Which biaxial strain in the (010) plane gives Ti3NbO8 (P2/m) the mean nearest-neighbour distance we want?

The task is to find the biaxial strain in the (010) plane at which Ti3NbO8 (P2/m) has a mean nearest-neighbour distance of 1.9616 Å, within 0.0008 Å, using r2SCAN calculations in VASP. Not every setting is open to calculation. Runs can be carried out at -1, 0, +1 and +2 % only.

To begin with, a calculation at 0 % yields 1.9716 Å. The result so far is too high, and physics points the way: stretching a crystal usually moves its atoms apart. Moving accordingly to -1 % gives 1.9618 Å. With that, the target of 1.9616 Å is met within the tolerance after two runs.